At which share of Si replaced by Ge does the lattice parameter c of Si2N2O (Cmc2_1) reach 4.935 Å, within 0.010 Å? Calculations with SevenNet-0 in SevenNet 0.13.0 are used to find out. For this, the options are 0, 25, 50, 75 and 100 %, with nothing outside that list.

At 25 %, the first result is 4.965 Å. Since the result is above the target and one run cannot show the way, the next run is at 0 %. It comes out at 4.900 Å. This one has no exact answer. 0 % and 25 % sit next to each other and their results enclose 4.935 Å, but both are outside the tolerance. 25 % gives the closest value, 4.965 Å. Drawing a straight line between the two results, the target would be reached at around 13 %.